Finding the biaxial strain in the (001) plane that gives TaWMo3 (Cm) a chosen volume per atom

We look for the biaxial strain in the (001) plane at which the volume per atom of TaWMo3 (Cm) reaches 15.693 Å³, within 0.020 Å³, using r2SCAN in VASP. Any run has to use one of -3.6, -2.4, -1.2 and 0 %.

The first run, at 0 %, gives 16.151 Å³. The value so far is too high. Since stretching a crystal usually gives it more volume, the next run uses -1.2 %, which gives 15.979 Å³. A straight line through the last two runs reaches the target at about -3.2 %. The nearest available setting is -3.6 %, which gives 15.695 Å³. That is close enough to the target of 15.693 Å³, and the search stops here.